Search over share of Fe replaced by Cu for a prescribed density in Fe6NiPt (P-6m2)

Calculations with r2SCAN in VASP were used to find the share of Fe replaced by Cu that brings the density of Fe6NiPt (P-6m2) to 10.75 g/cm³ within 0.07 g/cm³. Within this data set, the setting takes the values 0, 33.3, 66.7, 83.3 and 100 % only.

The search starts at 66.7 %, with a result of 10.53 g/cm³. Too low. With only one run, the direction is unknown, so 33.3 % was tried next. The result is 10.27 g/cm³. Drawing a straight line through the last two points places the target at about 95 %. The run at 100 %, the nearest available setting, gives 11.04 g/cm³. The target lies between the results at 66.7 % and 100 %, so the next run was made at 83.3 %, which gives 10.77 g/cm³. This is within the tolerance, and the search ends after four runs.